Calculations with PET-OMAD-S in UPET 0.3.1, made one candidate at a time, are used to find which of 13 crystals that contain boron reaches a formation energy of -1.10 eV/atom, within 0.04 eV/atom.

For each candidate, the volume per atom has already been calculated. Those values are as follows.

| candidate | volume per atom (Å³) |
|---|---|
| Ti2TaB6 (R-3m) | 8.576 |
| OsB2 (P6_3/mmc) | 8.941 |
| InB5Sb5As (Cm) | 19.209 |
| YSc2BN4 (I4/mmm) | 11.268 |
| Al2Ga3BP6 (Cm) | 18.513 |
| InBAsP (R3m) | 17.905 |
| GaCu2BSe4 (I-4) | 18.939 |
| Al6GaBAs8 (P-42m) | 21.581 |
| HfTa3B8 (P6/mmm) | 9.175 |
| AlBN2 (P-4m2) | 8.067 |
| YScBN3 (I4mm) | 11.636 |
| Y6GaPbBC (P4mm) | 23.421 |
| In2B5P7 (R3m) | 14.685 |

Previous results for crystals that contain boron suggest a useful rule: where the volume per atom is larger, the formation energy is mostly higher too. The search makes use of this. The search opens with Ti2TaB6, and the result is -1.02 eV/atom. The last result is too high. Going to a smaller volume per atom means AlBN2, with 8.067 Å³, and its result is -1.09 eV/atom. AlBN2, at -1.09 eV/atom, meets the target, which brings the search to an end after two runs.